Search over share of Nb replaced by Hf for a target formation energy of Nb3B2 (P4/mbm)

For Nb3B2 (P4/mbm), the share of Nb replaced by Hf is sought at which the formation energy equals −0.55 eV/atom to within 0.02 eV/atom. The runs were made in the unnamed code with HSE06. Calculations can be carried out only at the following settings: 0, 16.7, 50, 83.3 and 100 %.

A first run was made at 16.7 %, giving −0.71 eV/atom. A second run at 50 % was needed, because the value was too low and one run alone gives no direction. It yielded −0.61 eV/atom. A straight line through the last two runs reaches the target at about 70 %. The nearest available setting, 83.3 %, was run next and gave −0.51 eV/atom. The target of −0.55 eV/atom lies between the results for 50 % and 83.3 %, which are neighbouring settings, but neither result is within the tolerance. The closest result, −0.51 eV/atom, is obtained with 83.3 %. A straight line between the two results reaches the target at about 70 %.

For reference, the runs are tabulated below in the sequence in which they were performed.

| share replaced (%) | formation energy (eV/atom) |
|---|---|
| 16.7 | −0.71 |
| 50 | −0.61 |
| 83.3 | −0.51 |